Which biaxial strain in the (001) plane gives Si3GeO8 (C2) an in-plane stress of -0.45 GPa, to within 0.08 GPa? Runs with rigid-ion Morse in LAMMPS settle the question. You can run the calculation only at -2, -1, +1 and +2 %.

You start at +1 % and obtain 0.32 GPa. The current value is too high. From physics we know that more stretching needs more tensile stress, so -2 % is the sensible next choice. It yields -1.04 GPa. From a linear estimate, the target lies at about -0.7 %. You run the nearest setting, -1 %, which gives -0.47 GPa. The value is within the tolerance, and the search ends after three runs.

For reference, the table below repeats each run from this section in the order in which it was performed.

```
strain (%)  in-plane stress (GPa)
1                            0.32
-2                          -1.04
-1                          -0.47
```